# Choosing the strain along [010] under uniaxial stress for CrAlCl2O2 (Pmm2) to reach a set density

We want to find the strain along [010] under uniaxial stress at which CrAlCl2O2 (Pmm2) has a density of 3.464 g/cm³, allowing a tolerance of 0.004 g/cm³. The calculations use LDA+U in SIESTA 5.4.2. The calculations are restricted to the following settings: -1.5, 0, +1.5 and +3 %.

We begin at +1.5 %, which yields 3.409 g/cm³.
Because stretching a crystal usually lowers its density, a result that is too low tells us which side of the range to try next. We therefore choose 0 % and obtain 3.435 g/cm³.
Based on a linear estimate through the last two runs, the target should lie at about −1.7 %. At −1.5 %, the nearest available setting, the result is 3.463 g/cm³.
This is within the tolerance, and the search ends with three runs in total.